Task: find the biaxial strain in the (0001) plane at which Ge3N4 (P6_3/m) has a volume per atom of 12.401 Å³ (tolerance 0.010 Å³). Calculations are run with PBE in VASP 6.6.1. Only the settings -1.5, -1, -0.5 and 0 % are available for calculation.

Run 1, at 0 %: 12.696 Å³. Because stretching a crystal usually gives it more volume, and the value obtained so far is too high, the search was moved to -1 %. This run gave 12.500 Å³. By a straight line through the two latest results, the target lies at about -1.51 %. The run at -1.5 %, nearest to it, gives 12.404 Å³. This falls within the tolerance, so no further settings were tried.